Among 11 crystals that contain silicon, we are looking for one with a band gap of 2.125 eV, within 0.090 eV. We compute the band gap for one crystal after another, using LDA (VWN) in FLEUR MaX-R8.1. Before any of this, the structures had already been relaxed with PBE.

We don't have to calculate the mean atomic mass. It is already known for all candidates:

```
candidate,mean atomic mass (u)
ZrTaSiC (R3m),78.1
ZrSi (Pnma),59.7
TiSiC2 (R3m),25.0
Si5GeSnC5 (R3),32.7
SiO2 (I4_1/amd),20.0
Ti3Co3SiGe2 (P-6),54.9
CrSi2 (P6_422),36.1
Si2GeSnO8 (Immm),31.3
ZrCo2Si2 (I4/mmm),53.1
SiGeS4 (I-4),38.2
YAlRu3Si (P6_3/mmc),74.5
```

Earlier results for crystals that contain silicon show that those with a higher mean atomic mass mostly have a smaller band gap, and we use this to guide the choice.

1. We begin with Ti3Co3SiGe2. The calculation gives 0.000 eV.
2. As the result falls short of the target, Si2GeSnO8, with a lower mean atomic mass of 31.3 u, is calculated next and gives 2.096 eV.

Si2GeSnO8 meets the target with 2.096 eV. That took two runs.